Calculations with PBEsol in VASP were used to find at which biaxial strain in the (001) plane the minimum direct gap of Si3Ge (Pmn2_1) came to 0.29 eV, within 0.01 eV. At no setting other than -1.5, -0.75, 0, +0.75 and +1.5 % was a run possible.

The first run, at 0 %, gave 0.51 eV. The value lay above the target. Since a single run gave no direction, a second was made at -1.5 %, giving 0.55 eV.

Since the value had moved away from the target, +0.75 %, on the other side, was tried next and gave 0.41 eV. The result had moved toward the target without reaching it, so +1.5 %, further in the same direction, was tried next and gave 0.30 eV. The target of 0.29 eV was thereby met within the tolerance, and the search ended after four runs.

All runs were recorded in the table below, in the order in which they were carried out.

| strain (%) | minimum direct gap (eV) |
|---|---|
| 0 | 0.51 |
| -1.5 | 0.55 |
| 0.75 | 0.41 |
| 1.5 | 0.30 |